We look for the biaxial strain in the (001) plane that brings the mean nearest-neighbour distance of ZnGeP2 (I-42d) to 2.333 Å, to within 0.001 Å, with SCAN calculations run in VASP. You can run the calculation at -1.5, -1, -0.5 and 0 %, but at no other setting.

At 0 %, the first result is 2.341 Å. So far the result is too high, and stretching a crystal usually moves its atoms apart. The search therefore moves to -1 % and obtains 2.333 Å. That meets the target 2.333 Å within the tolerance. Search complete after two runs.